**A crystal with a chosen shear modulus among crystals with the Heusler structure**

Candidates from a set of 16 crystals with the Heusler structure are calculated one at a time with PET-OMAD-S in UPET 0.3.1, until one shows a shear modulus of 15.66 GPa within 2.00 GPa.

The table below lists the mean nearest-neighbour distance of each candidate from earlier calculations.

```json
[
  {"candidate": "YAlAg2", "mean nearest-neighbour distance (Å)": 2.918},
  {"candidate": "ZrGaNi2", "mean nearest-neighbour distance (Å)": 2.612},
  {"candidate": "HfNi2Sn", "mean nearest-neighbour distance (Å)": 2.685},
  {"candidate": "HfGaNi2", "mean nearest-neighbour distance (Å)": 2.600},
  {"candidate": "LiMg2Pt", "mean nearest-neighbour distance (Å)": 2.755},
  {"candidate": "TiGaNi2", "mean nearest-neighbour distance (Å)": 2.517},
  {"candidate": "LiAl2Rh", "mean nearest-neighbour distance (Å)": 2.588},
  {"candidate": "LiGa2Ru", "mean nearest-neighbour distance (Å)": 2.590},
  {"candidate": "Cs2BrCl", "mean nearest-neighbour distance (Å)": 3.600},
  {"candidate": "LuPd2Pb", "mean nearest-neighbour distance (Å)": 2.910},
  {"candidate": "TiNbMo2", "mean nearest-neighbour distance (Å)": 2.738},
  {"candidate": "Li2MgPb", "mean nearest-neighbour distance (Å)": 2.917},
  {"candidate": "YPd2Sn", "mean nearest-neighbour distance (Å)": 2.897},
  {"candidate": "VAlFe2", "mean nearest-neighbour distance (Å)": 2.442},
  {"candidate": "Li2AgGe", "mean nearest-neighbour distance (Å)": 2.658},
  {"candidate": "LiTa2Mo", "mean nearest-neighbour distance (Å)": 2.732}
]
```

The choice follows a trend from earlier results for crystals with the Heusler structure: those with a larger mean nearest-neighbour distance mostly show a lower shear modulus.

1. We start with TiNbMo2, whose shear modulus comes out at 35.23 GPa.
2. To bring the value down, we select YAlAg2, whose mean nearest-neighbour distance of 2.918 Å is larger, and obtain 16.58 GPa.

This crystal therefore matches the target of 15.66 GPa, and the search stops after two runs.